Search over biaxial strain in the (001) plane for a target in-plane stress in CdCu2GeSe4 (I-42m)

Which biaxial strain in the (001) plane gives CdCu2GeSe4 (I-42m) an in-plane stress of 0.97 GPa, within 0.10 GPa? Runs with r2SCAN in GPAW are used to find it. Runs are available only at -2, -1, +1 and +2 %.

The first run, at -2 %, gives -1.50 GPa.

So far the result is too low. Because more stretching needs more tensile stress, the search moved to -1 %. That run gave -0.73 GPa.

A linear estimate from the last two runs puts the target near +1.2 %. The closest setting is +1 %, which gives 0.69 GPa.

The last step went the right way but not far enough. The next run is at +2 %. It gives 1.33 GPa.

The search ends without a match. The target of 0.97 GPa falls between the results for +1 % and +2 %. These are adjacent settings. Neither is within the tolerance. +1 % comes closest, at 0.69 GPa. Interpolating linearly gives about +1.4 %.